Among 10 crystals of space group R3 that contain oxygen, a crystal with a band gap of 4.1 eV, within 0.1 eV, was sought by calculating the band gap of one candidate after another with PW91 in VASP.

Earlier calculations give the formation energy for each candidate, as shown below.

```
candidate	formation energy (eV/atom)
KLiTaNbO6	-2.67
Li2TaNbO6	-2.69
Al2GaInO6	-2.40
LaLuYScO6	-3.55
NaLiTaNbO6	-2.70
AlGa2InO6	-2.10
LiTaNbHO6	-2.33
Sc2GaInO6	-2.65
Al3InO6	-2.70
Ga3InO6	-1.80
```

The choice was guided by earlier results for crystals of space group R3 that contain oxygen, in which a higher formation energy usually accompanied a smaller band gap. For AlGa2InO6, the first crystal calculated, the band gap is 2.4 eV. This is too low, so a crystal with a lower formation energy is taken next: LaLuYScO6, with a formation energy of -3.55 eV/atom. It gives 4.1 eV. Its result meets the target of 4.1 eV within the tolerance, which identifies it as the crystal sought.